A screen of crystals that contain germanium by density

We looked among 9 crystals that contain germanium for one whose density came to 3.0 g/cm³, within 0.2 g/cm³, calculating one candidate after another with PET-MAD-S 1.6 in UPET 0.3.1.

Each candidate's mean atomic mass was already available and is listed below.

```
candidate          mean atomic mass (u)
ZrGePb2O6 (Amm2)                     67
Ba6GeTeN2 (P-6m2)                   105
Si9GeSn2 (Fmm2)                      47
GaGeBiTe4 (I-4m2)                   123
Hf2GeN4 (I-42d)                      69
Si14GeSn (P-42m)                     37
ZnGeSeS (Pmm2)                       62
VSiGe (I4mm)                         51
MgCdGe2P4 (I-4)                      51
```

Among crystals that contain germanium, a higher mean atomic mass had mostly gone together with a higher density in earlier results. The search made use of this. The search began with Si9GeSn2, which gave 3.3 g/cm³. That was too high, so the next candidate had a lower mean atomic mass: Si14GeSn, with 37 u. It gave 2.9 g/cm³. With that result, the search had found its crystal after two runs.